# The band gap across crystals that contain tin and how to hit a target

To find which of 13 crystals that contain tin has a band gap of 0.6 eV within 0.1 eV, we run r2SCAN calculations in GPAW, one candidate at a time.

Each candidate's formation energy has been calculated before, and the values are gathered here.

| candidate | formation energy (eV/atom) |
|---|---|
| GeSnSe4 (I-4) | -0.355 |
| SnSb (CsCl type) | 0.267 |
| In2SnF6 (Fm-3m) | -2.300 |
| Ag2AuSn (P3m1) | 0.110 |
| Si2GeSn3O12 (P2) | -1.974 |
| CsRb3Au7Sn2 (R3m) | -0.401 |
| CaCuAuSn2 (P2/c) | -0.417 |
| CdCu2SnS4 (I-42m) | -0.548 |
| HgSnTeSe (Ima2) | -0.141 |
| BeAg2SnSe4 (I-4) | -0.450 |
| BaSnS2 (P2_1/c) | -1.512 |
| CsSnICl2 (P4/mmm) | -1.467 |
| SnPb2Te2Se (Cm) | -0.457 |

For crystals that contain tin, a higher formation energy has mostly gone along with a smaller band gap in earlier results. That trend guides which candidate to try.

The search opens with In2SnF6, and its band gap is 3.5 eV. That is too high, so we turn to a crystal with a higher formation energy: CaCuAuSn2, whose formation energy is -0.417 eV/atom. It gives 0.0 eV. The last two results, joined by a straight line, suggest a formation energy of about -0.740 eV/atom. The closest remaining match is CdCu2SnS4, with -0.548 eV/atom, giving 0.3 eV. With the result below the target, we try CsSnICl2, whose formation energy of -1.467 eV/atom is lower. Its result is 0.5 eV. That makes it the crystal the search was after, and it ends after four runs.